# Matching a prescribed Young's modulus within a set of crystals of space group Cmmm

I want to find, among 11 crystals of space group Cmmm, one with a Young's modulus of 380 GPa, within 9 GPa. I compute the candidates one after another with PET-OMAD-S in UPET. Earlier calculations give the following volume per atom for the candidates.

| candidate | volume per atom (Å³) |
|---|---|
| Zr4C3O | 12.46 |
| VW3 | 15.07 |
| HfNb7N8 | 10.61 |
| WMoSi2Ge2 | 14.10 |
| W2Si3Ge | 13.76 |
| Pt6Si2Ge | 15.65 |
| TaSbO5 | 18.57 |
| WSnO4 | 11.91 |
| TiAl8CuRh2 | 17.18 |
| Y2Sc4AlGaN8 | 11.52 |
| Ti3NbN4 | 9.60 |

In earlier results for crystals of space group Cmmm, the ones with a larger volume per atom have mostly shown a lower Young's modulus. This guides which candidate I try next.

For the first candidate, TaSbO5, the result is 146 GPa. Too low. The next candidate has a smaller volume per atom: Y2Sc4AlGaN8 (11.52 Å³). The result is 308 GPa. Since the result falls short of the target, I choose Ti3NbN4, with a smaller volume per atom of 9.60 Å³. It yields 375 GPa. This is the crystal sought. The search is complete.